# Ni2CuSn (Heusler): matching a target density of states near the Fermi level by adjusting the share of Ni replaced by Pd

This search asks which share of Ni replaced by Pd gives Ni2CuSn (Heusler) a density of states near the Fermi level of 0.401 states/eV per atom, within 0.009 states/eV per atom. The calculations are done with SCAN+rVV10 in VASP 6.6.1. All calculations start from structures relaxed earlier with r2SCAN. Runs can be done at 0, 25, 50, 87.5 and 100 %, but not at any setting in between or beyond.

Our starting point is 50 %, which gives 0.498 states/eV per atom. Since the result is too high and the direction is not yet known, we make a second run at 25 %. The result is 0.539 states/eV per atom. That moved away from the target, so we turn around and try 87.5 %, which gives 0.417 states/eV per atom. Drawing a straight line through the last two points puts the target near 96 %, so we run at 100 %, the closest setting available, and get 0.395 states/eV per atom. That is close enough to the target of 0.401 states/eV per atom, so the search ends after four runs.